Finding the pressure that gives Cu2AgSn (R-3m) a target lattice parameter a

This search asks at which pressure the lattice parameter a of Cu2AgSn (R-3m) reaches 4.422 Å, within 0.003 Å. r2SCAN calculations in VASP answer it. A run is possible at 0, 1.5, 3 and 4.5 GPa, and at no setting in between or beyond.

A first run at 0 GPa returns 4.475 Å. The current value is too high, and pressure usually shortens the lattice parameters. The search therefore continues with 3 GPa, where it finds 4.438 Å. Drawing a straight line through the last two results, we expect the target at about 4.3 GPa. The run at 4.5 GPa, the nearest option, yields 4.421 Å. This lies within the tolerance, so the search stops.